We ask at which pressure the mean nearest-neighbour distance of InP (zinc blende) reaches 2.505 Å, within 0.004 Å, and answer this with SCAN calculations in VASP. Calculations are available only at the following settings: 0, 2, 4 and 8 GPa.

At 0 GPa, the initial run returns 2.549 Å. The current value is too high, and the physics offers a clear guide here: pressure usually brings the atoms closer together. Following this, the search turns to 4 GPa, where the value is 2.506 Å. That result is close enough to the target, so no further runs are needed. In total the search took two runs.